Out of 16 films that contain silicon, we want the one with a work function of 3.91 eV, within 0.04 eV. Candidates are calculated in turn with PBEsol, using VASP 6.6.1. Here is the mean nearest-neighbour distance of each candidate, as found in earlier calculations.

| candidate | crystal structure | film | mean nearest-neighbour distance (Å) |
|---|---|---|---|
| Ni2PtSi4(11-20) | R-3m | 3.7 Å | 2.26 |
| VWSi3Ge(010) | Amm2 | 4.5 Å | 2.49 |
| HfTiSiGe(010) | P2_1/m | 5.5 Å | 2.52 |
| Ni2SiGe(100) | Pmn2_1 | 8.4 Å | 2.28 |
| NbIrSi(001) | Pnma | 14.5 Å | 2.48 |
| LaTiSi2(100) | Pmn2_1 | 7.5 Å | 2.58 |
| ScCoSi(010) | Pnma | 7.9 Å | 2.37 |
| YRh2Si2(100) | I4/mmm | 6.0 Å | 2.48 |
| TiNiSi4(101) | P4/mmm | 9.5 Å | 2.36 |
| TiMnSi2(100) | Pmn2_1 | 7.5 Å | 2.38 |
| FeMoSi2(001) | P2_1 | 4.7 Å | 2.38 |
| EuPd2Si2(100) | I4/mmm | 4.2 Å | 2.50 |
| NiPtSiGe(100) | Pmn2_1 | 3.6 Å | 2.36 |
| NbWMoSi6(001) | – | 10 Å, Nb at the surface | 2.59 |
| ZrPtSi(001) | Pnma | 11.3 Å | 2.55 |
| NiSi(110) | Pmmn | 4.4 Å | 2.32 |

In earlier results for films that contain silicon, the work function was mostly smaller where the mean nearest-neighbour distance was larger. This tells us which candidate to try next.

The first candidate is TiMnSi2(100), and its work function comes out as 4.49 eV. Above the target, so a larger mean nearest-neighbour distance is next: EuPd2Si2(100) with 2.50 Å. Result: 3.96 eV. Fit a straight line to the last two results and the target falls at a mean nearest-neighbour distance of roughly 2.51 Å. We take HfTiSiGe(010), with 2.52 Å, and get 3.98 eV. Against the rule of thumb, HfTiSiGe(010) landed further from the target. The mean nearest-neighbour distance clearly is not the whole story, so we keep going. Since that is too high, we choose ZrPtSi(001), with a larger mean nearest-neighbour distance of 2.55 Å, and obtain 3.92 eV. That matches the target 3.91 eV within the tolerance, so this is the crystal we wanted.